## Biaxial strain in its plane required for a given band gap of Sc2TeSe2 (single layer)

For Sc2TeSe2 (single layer), the biaxial strain in its plane was sought at which the band gap equals 0.733 eV to within 0.020 eV, using GPAW with PBE. Runs can be carried out at -1.5, -0.75, 0, +0.75 and +1.5 % and at no other settings.

The search was started at 0 %, where a value of 0.570 eV was obtained. The value falls short of the target, and with a single point the direction of change is unknown. A second calculation at +1.5 % gave 0.734 eV. With this result inside the tolerance, the search was concluded after two runs.